Crystals that contain titanium: screening by bulk modulus

Which of 13 crystals that contain titanium has a bulk modulus of 187.9 GPa, within 5.0 GPa? To answer this, the bulk modulus is computed for each candidate in turn, with PET-OMat-S in UPET. The table below lists the mean nearest-neighbour distance of each candidate as obtained in earlier calculations.

| candidate | structure | mean nearest-neighbour distance (Å) |
|---|---|---|
| TiTaMo4 | Amm2 | 2.7188 |
| Ti3Ru2Mo | P4/mmm | 2.6832 |
| Ti2TaRuO8 | Pmmm | 1.9807 |
| Ti2VNiSi4 | Pm | 2.4082 |
| ZrTiAs2 | P3m1 | 2.6222 |
| TiMoN2 | P4/mmm | 2.1386 |
| Ti3WCN | Imm2 | 2.0564 |
| TiReSnTe6 | Cm | 2.7730 |
| TiTaMo2 | P4/mmm | 2.7673 |
| TiNbRuN3 | P3m1 | 2.0993 |
| TiNb | Cmmm | 2.8292 |
| Zr2TiPdSi4 | Pm | 2.5436 |
| Ti3CdN | Pm-3m | 2.2674 |

The choice was guided by a trend found in earlier results for crystals that contain titanium: where the mean nearest-neighbour distance is larger, the bulk modulus is mostly lower.

The first calculation, for ZrTiAs2, yields a bulk modulus of 116.4 GPa. The value falls short of the target. The next candidate therefore has a smaller mean nearest-neighbour distance: Ti3CdN, at 2.2674 Å, which gives 147.7 GPa. The result lies below the target, so Ti3WCN, whose mean nearest-neighbour distance is smaller at 2.0564 Å, is calculated next. It yields 185.8 GPa. Its value lies within the tolerance, and it is thus the crystal sought.